Candidates are calculated one after another until one has a minimum direct gap of 0.305 eV, within 0.050 eV. The pool holds 10 crystals of space group C2/m. The method is r2SCAN+rVV10 in VASP. Before these calculations, all structures were relaxed with r2SCAN+D3(BJ). Already known for all candidates is the mean atomic mass. It appears in the table.

```
candidate    mean atomic mass (u)
BiBr                       144.44
WSeS                        98.29
InSe                        96.90
Ga2SeS                      62.62
BiI                        167.94
BiCl                       122.22
Bi2Sb2Te5Se                137.85
InCuI4                     114.33
Hf2TiSe6                    97.63
Hg3Bi2S2Cl8                 91.16
```

The choice of candidate follows a rule for crystals of space group C2/m. In earlier results, a higher mean atomic mass mostly came with a smaller minimum direct gap.

Candidate one is Ga2SeS. The calculated value is 1.646 eV.

The value is too high. The search moves to a higher mean atomic mass. For WSeS, with 98.29 u, the result is 1.637 eV.

This is above the target. The next candidate should have a higher mean atomic mass. The choice is Bi2Sb2Te5Se (137.85 u), which gives 0.277 eV.

The crystal matches the target within the tolerance. No further candidates are needed.